## Adjusting the strain along [010] under uniaxial stress to reach a set volume per atom in LuYTa2O8 (C2)

We sought the strain along [010] under uniaxial stress at which the volume per atom of LuYTa2O8 (C2) reaches 12.327 Å³ to within 0.010 Å³, using MACE-MPA-0 calculations in MACE. Runs are available at 0, +1, +2 and +3 % and at no other settings.

The first run was performed at +3 % and gave 12.538 Å³. The value obtained so far was too high. Since stretching a crystal usually gives it more volume, the next run used +2 %, which gave 12.465 Å³. From a linear estimate through the last two runs, the target should be reached at roughly +0.1 %. At 0 %, the closest accessible setting, the value was 12.324 Å³. With this value inside the tolerance, the search was concluded.